PBEsol calculations in VASP 6.6.1 are used to identify, among 8 films that contain sulfur, a crystal whose ionisation energy equals 6.050 eV within 0.060 eV. One candidate is calculated at a time. Prior to these calculations, all structures were relaxed with PBE.

Values of the band gap from earlier calculations are given below for all candidates.

```
candidate          crystal structure    film  band gap (eV)
Pb6SeS5(10-10)                 P-3m1   3.7 Å          0.888
CdS(11-20)                  wurtzite  12.6 Å          1.544
In2SeS(100)                   Pmn2_1   8.2 Å          1.286
CdPbSeS(11-20)                   R3m   8.3 Å          1.398
GaInS3(010)                       Cm   5.8 Å          1.884
KTiS2(11-20)                    R-3m   3.7 Å          0.237
Ba2ScTaS6(11-20)                 R-3  14.1 Å          0.934
Cd5Te2Se2S(11-20)                R3m   4.5 Å          1.935
```

Among films that contain sulfur, a higher ionisation energy has mostly been found together with a larger band gap in earlier work. The selection is guided accordingly.

A value of 3.382 eV is obtained for KTiS2(11-20), the first candidate.

As the result is too low, GaInS3(010) is calculated next, its band gap of 1.884 eV being larger. It yields 6.236 eV.

The result lies above the target, and the next candidate is therefore CdS(11-20), whose band gap is smaller at 1.544 eV. A value of 6.080 eV is obtained.

This result is within the tolerance, so this crystal was identified as the one sought.